### On the share of Al replaced by In required for a prescribed volume per atom of Al3Ni (R-3m)

The question addressed here is at which share of Al replaced by In the volume per atom of Al3Ni (R-3m) reaches 21.906 Å³, within 0.400 Å³. It is answered by PBE calculations in VASP 6.6.1. The available runs are restricted to 0, 33.3, 50, 83.3 and 100 %, and no intermediate settings can be computed.

Starting at 33.3 %, the calculation returns 16.964 Å³. This is too low, and a single run does not show in which direction to move. A second run is therefore made at 0 %, giving 14.565 Å³. As the previous step increased the distance from the target, the next run is made at 50 %, on the opposite side, with the result 18.245 Å³. Linear estimation from the last two results places the target near 100 %. The closest setting available is 100 %, where the value is 21.943 Å³. With this result inside the tolerance, the search ends.